Locating a target electron affinity within films with (010) faces

Using SIESTA and PBE+D3, the electron affinity is calculated for candidates from a set of 14 films with (010) faces, one at a time, until a value within 0.1 eV of 3.3 eV is found. Structural relaxation was performed separately, with PBEsol. Earlier calculations give the following values of band gap for the candidates.

```
candidate	crystal structure	film	band gap (eV)
MgGeN2(010)	Pna2_1	16.6 Å	2.322
GaIn2As2P(010)	Imm2	6.2 Å	0.163
Rb2S(010)	Pnma	7.6 Å	1.620
Si2GeN4(010)	P2_1/m	7.4 Å	1.017
SiO2(010)	Cc	4.4 Å	5.596
LaBO3(010)	Pnma	10.2 Å	3.853
Ga2InSb2P(010)	Imm2	4.3 Å	0.317
Mg4CdO5(010)	Immm	4.4 Å	2.319
AlIn2SbAs2(010)	Imm2	8.6 Å	0.765
MgZn2Cd2Te5(010)	Imm2	6.7 Å	1.795
Na2Ag3Cl5(010)	C2/m	3.9 Å	2.982
Ga5InP6(010)	Cm	17.5 Å	1.030
MgZn3SeS3(010)	Cm	5.8 Å	3.084
SbPO4(010)	P2_1/m	10.9 Å	3.469
```

Among films with (010) faces, a larger band gap has mostly gone with a smaller electron affinity in earlier results. The next candidate is chosen on this basis.

For SiO2(010), the first crystal calculated, the electron affinity comes out as 2.7 eV. Below target. Selecting a smaller band gap: SbPO4(010), band gap 3.469 eV, result 3.3 eV. This crystal meets the criterion, which concludes the search.